# Screening crystals of space group P6_3/mmc for a desired mean nearest-neighbour distance

The aim is to find, among 9 crystals of space group P6_3/mmc, one with a mean nearest-neighbour distance of 2.19 Å within 0.02 Å. Candidates are calculated one at a time with LDA in SIESTA. The table below gives the known mean atomic mass of every candidate.

| candidate | mean atomic mass (u) |
|---|---|
| MoSe2 | 84.63 |
| MoS2 | 53.36 |
| KMgBO3 | 20.37 |
| Zr2InN | 77.82 |
| MoTe2 | 117.05 |
| TaTe2 | 145.38 |
| Ti3SiC2 | 32.62 |
| NbS2 | 52.34 |
| CaAgAs | 74.29 |

Previous calculations on crystals of space group P6_3/mmc show a tendency for the mean nearest-neighbour distance to be larger when the mean atomic mass is higher, and this informs the selection.

For the first candidate, MoSe2, the mean nearest-neighbour distance is found to be 2.53 Å.

The value lies above the target. The next candidate has a lower mean atomic mass: MoS2, at 53.36 u, which gives 2.39 Å.

Since the result is too high, Ti3SiC2 is chosen next for its lower mean atomic mass of 32.62 u. The result is 2.18 Å.

With the target at 2.19 Å, this result is close enough, and the search concludes with this crystal.